A minimum direct gap of 0.8 eV, within 0.1 eV, is sought among 11 crystals of space group Cm. Candidates are calculated one after another with r2SCAN+D3(BJ) in VASP 6.6.1. The calculations used structures relaxed beforehand with PBE+D3(BJ). The table lists the candidates with their known mean atomic mass.

| candidate | mean atomic mass (u) |
|---|---|
| BiSbBr | 136.88 |
| Bi4Te3S3 | 131.49 |
| AlGaIn4Se3S3 | 74.09 |
| Ga3Te2Se | 90.56 |
| CdSnO2 | 65.78 |
| In4Se3S | 91.03 |
| Sb4Te3S3 | 96.60 |
| Bi3SbTe6 | 151.43 |
| Ge2AsP | 62.79 |
| Bi2Sb2Te3S3 | 114.05 |
| AlB3P2N2 | 18.67 |

In crystals of space group Cm, the mean atomic mass and the minimum direct gap mostly move in opposite directions, as earlier results show. Those with a higher mean atomic mass thus tend to have a smaller minimum direct gap. This guided the search.

Ga3Te2Se is calculated first. Its minimum direct gap comes out as 1.0 eV. The value is too high. The search moves to a higher mean atomic mass. Sb4Te3S3, with 96.60 u, gives 0.2 eV. This lies below the target. A lower mean atomic mass is needed. In4Se3S has 91.03 u and gives 0.8 eV. This is the crystal that was looked for. No further crystals were checked.